We sought, among 10 crystals of space group Cmme, a crystal with a maximum zone-centre phonon frequency without LO shift of 246.23 cm⁻¹ to within 20.00 cm⁻¹. Candidates were calculated one after another with PBEsol using VASP. As a starting point, the table below lists the mean nearest-neighbour distance of each candidate as obtained in earlier calculations.

```
candidate  mean nearest-neighbour distance (Å)
CuAuO                                   1.9020
Al2CuRu                                 2.5332
TiMo                                    2.6492
AgAuO                                   2.0345
WMo                                     2.7172
TlCuO                                   2.0476
NaAuO                                   2.0610
CuHgO                                   1.9984
CuAgO                                   1.9072
TlAuO                                   2.1623
```

Earlier results establish a tendency within crystals of space group Cmme: those with a larger mean nearest-neighbour distance mostly have a lower maximum zone-centre phonon frequency without LO shift. The candidates were chosen with this in mind.

The first candidate, TlAuO, gives a maximum zone-centre phonon frequency without LO shift of 613.02 cm⁻¹. With the value above the target, the search moved to WMo, a crystal with a larger mean nearest-neighbour distance (2.7172 Å), which gives 257.18 cm⁻¹. As this value matches the target within the tolerance, the search ends with this crystal, after two runs in total.